Finding the pressure at which Al4SbAs3 (R3m) has the desired minimum direct gap

At what pressure does the minimum direct gap of Al4SbAs3 (R3m) reach 0.68 eV, within 0.02 eV? This is determined by calculations with PBEsol in Quantum ESPRESSO. Structural relaxation had been carried out earlier with PBE, not with the method of these calculations. Runs can be carried out at the following settings only: 0, 2, 4 and 8 GPa.

The first run, at 0 GPa, gives 0.54 eV. The first value, obtained at the extreme setting, falls short of the target. Only one side is left open, and the next run, with 4 GPa, gives 0.77 eV.

A straight line through the last two runs reaches the target at about 2.4 GPa. The nearest setting available is 2 GPa, which gives 0.67 eV. This agrees with the target of 0.68 eV within the tolerance. The search stops.